Which of 11 films that contain sulfur comes to an ionisation energy of 4.281 eV, within 0.090 eV, was determined through successive PBEsol calculations in VASP, one candidate per run.

Values of the mean nearest-neighbour distance from earlier calculations are available for all candidates and are given in the table.

```
candidate,crystal structure,film,mean nearest-neighbour distance (Å)
SrS(110),rock salt,8.5 Å,2.864
MgCdS2(11-20),P3m1,4.1 Å,2.393
RbInS2(110),I-42d,10.4 Å,2.619
Hf2SO3(001),–,"10 Å, S at the surface",2.114
NaYbS2(11-20),R-3m,5.8 Å,2.631
Hg5TeSe2S2(100),Imm2,4.3 Å,2.547
KNa2SbS4(001),I-42m,7.8 Å,2.580
PbSnS2(110),P4/mmm,5.9 Å,2.595
Hg2SeS(110),–,"9 Å, S at the surface",2.525
NaYS2(11-20),R-3m,7.9 Å,2.646
Li2ScBiS4(010),C2/m,3.8 Å,2.401
```

For films that contain sulfur, earlier calculations indicate that the ionisation energy is mostly lower where the mean nearest-neighbour distance is larger. The search made use of this.

For Hf2SO3(001), the first crystal calculated, the ionisation energy is 6.878 eV.

The result lies above the target, and the search moves to a larger mean nearest-neighbour distance. For NaYS2(11-20) (2.646 Å) the calculation yields 5.030 eV.

A linear estimate from the two latest results places the target near a mean nearest-neighbour distance of 2.862 Å. The nearest remaining crystal is SrS(110) (2.864 Å), which yields 4.206 eV.

Its result meets the target of 4.281 eV within the tolerance, which identifies it as the crystal sought.